### Tuning the transverse strain of ZnSnO3 (C2/m) through the strain along [001] under uniaxial stress

Which strain along [001] under uniaxial stress gives ZnSnO3 (C2/m) a transverse strain of -0.5 %? We accept any result within 0.1 %. To find out, we run rigid-ion Morse calculations in LAMMPS. Only the following settings can be chosen for a run: -3, -1.5, +1.5 and +3 %.

At -3 %, the first calculation yields 1.0 %. The current value is too high. Here the physics helps, since a crystal that is stretched in one direction usually shrinks across it. The next setting is therefore +1.5 %. It gives -0.5 %. The result is close enough to the target of -0.5 %. We can stop the search now.